**Searching crystals that contain vanadium for a target density**

Aim of this experiment: find, among 12 crystals that contain vanadium, one with a density of 4.379 g/cm³ (tolerance 0.200 g/cm³). Method: MACE-MPA-0 in MACE, one candidate after the other. The following table gives the known mean atomic mass of the candidates.

| candidate | structure | mean atomic mass (u) |
|---|---|---|
| VMnSi4 | C2/m | 36.37 |
| Ba2LaVCu2O8 | P4/mmm | 51.40 |
| VO2 | Pbcn | 27.65 |
| VMn2Al | Pm-3m | 46.95 |
| Sc4VN5 | R-3m | 30.08 |
| TaVN2 | Amm2 | 64.98 |
| Ta3NbV2N6 | P3 | 68.47 |
| ZrVO4 | Pc | 34.36 |
| VNiSi4 | R-3m | 37.00 |
| VCo | CsCl type | 54.94 |
| ScZrTaV | Pmm2 | 92.02 |
| VMoN2 | P4/mmm | 43.73 |

The choice is guided by earlier results for crystals that contain vanadium. In those, crystals with a higher mean atomic mass mostly show a higher density.

Run 1: ZrVO4, which gives 5.067 g/cm³. The result is above the target. We therefore choose a candidate with a lower mean atomic mass, namely VO2 (27.65 u), and obtain 4.463 g/cm³. Hence this crystal is the one we set out to find, and the search ends.